## Search for a prescribed lattice parameter a among crystals of the CsCl type

Using VASP with MS2, we screen 11 crystals of the CsCl type one by one for a lattice parameter a of 3.247 Å within 0.040 Å. Known values of mean atomic mass for all candidates are given below.

| candidate | mean atomic mass (u) |
|---|---|
| YZn | 77 |
| CeMg | 82 |
| AlNi | 43 |
| BeNi | 34 |
| KI | 83 |
| AlRu | 64 |
| TiCu | 56 |
| VMn | 53 |
| MnSi | 42 |
| TaRu | 141 |
| RuSi | 65 |

For crystals of the CsCl type, earlier results link a higher mean atomic mass mostly to a larger lattice parameter a. This guides the selection. First, VMn is calculated: 2.855 Å. Too low. A higher mean atomic mass is needed, so YZn (mean atomic mass 77 u) is calculated, giving 3.545 Å. A linear estimate places the target near a mean atomic mass of 67 u. The closest remaining candidate, RuSi at 65 u, yields 2.913 Å. The search ends without a match. The results so far and the guiding rule place the wanted mean atomic mass between 65 u and 77 u, but no untried candidate falls in this interval. The closest result is that of YZn, at 3.545 Å.